Which biaxial strain in the (001) plane brings the maximum zone-centre phonon frequency without LO shift of Ta2O5 (Cmmm) to 768.03 cm⁻¹, within 6.00 cm⁻¹? revPBE calculations in the unnamed code are made at several settings to find out. Runs are available only at 0, +0.75, +1.5 and +2.25 %.

The first run, at 0 %, gives 812.55 cm⁻¹.

The starting setting lay at the limit of the range, and its value exceeded the target. All remaining candidates lay on one side of it. +1.5 % was tried next and gave 752.73 cm⁻¹.

The results at 0 % and +1.5 % bracket the target. At +0.75 %, between them, the value is 782.00 cm⁻¹.

Between the adjacent settings +0.75 % and +1.5 %, the result passes the target of 768.03 cm⁻¹. Both values miss the tolerance. The best available is +0.75 %, giving 782.00 cm⁻¹. Interpolating linearly, the target would be reached at about +1.11 %.

The complete sequence of runs is given in the following table.

```
strain (%),"max. phonon at Γ, no LO shift (cm⁻¹)"
0,812.55
1.5,752.73
0.75,782.00
```